To find the share of Mo replaced by Nb that brings the bulk modulus of Mo (bcc) to 254 GPa (within 5 GPa), I ran a series of PBEsol calculations in Quantum ESPRESSO 7.5. My runs are limited to 0, 25, 50, 75 and 100 %, with nothing in between.

First I tried 100 %. That gives 182 GPa. A run at one limit of the range gave a value that is too low. The search can only move inward from there. Next comes 50 %, with a result of 234 GPa. From a linear estimate on the last two runs, the target should be at about 31 %. I went with 25 %, the nearest option, and it gives 257 GPa. That is within the tolerance, so I stopped there.